This search looked for the pressure that gave In8SiGeO16 (P-1) a band gap of 1.165 eV, within 0.006 eV. The band gap was calculated with PBEsol, using GPAW. Because runs were possible at 0, 2, 4 and 6 GPa only, the search was restricted to this set of settings.

A first run was made at 0 GPa. It gave 1.086 eV. With the first result too low at the outermost setting, only one direction was left to search. I then ran 2 GPa, and it gave 1.125 eV. A linear estimate based on the last two runs gave about 4.1 GPa. The run at the nearest available setting, 4 GPa, gave 1.163 eV. The result was within the tolerance, and the search ended here after three runs.